### A target band gap among crystals of space group I-42d

The question was which of 12 crystals of space group I-42d reaches a band gap of 1.94 eV within 0.10 eV, and we answered it by calculating one candidate at a time with r2SCAN in VASP.

The mean atomic mass, already known for every candidate, is listed below.

| candidate | mean atomic mass (u) |
|---|---|
| GeSn3 | 107.19 |
| ZnCuO2 | 40.23 |
| MgSiAs2 | 50.56 |
| MgSiN2 | 20.10 |
| AlCuSe2 | 62.12 |
| MgSiP2 | 28.58 |
| LiAlTe2 | 72.28 |
| MgZnO2 | 30.42 |
| TiCdN2 | 47.07 |
| Al2CO | 20.49 |
| GaAgO2 | 52.40 |
| GaAlP2 | 39.66 |

In earlier results for crystals of space group I-42d, the band gap was mostly smaller where the mean atomic mass was higher. The search uses this as a guide. The first candidate is GaAgO2, whose band gap comes out as 0.37 eV. The value is below the target, and the next candidate therefore has a lower mean atomic mass. For MgSiN2, with 20.10 u, the result is 4.04 eV. Joining the last two results by a straight line suggests a mean atomic mass of roughly 38.58 u. The closest remaining candidate is GaAlP2, at 39.66 u, which yields 1.92 eV. That is close enough to the target, 1.94 eV, and the search ends with this crystal after three runs.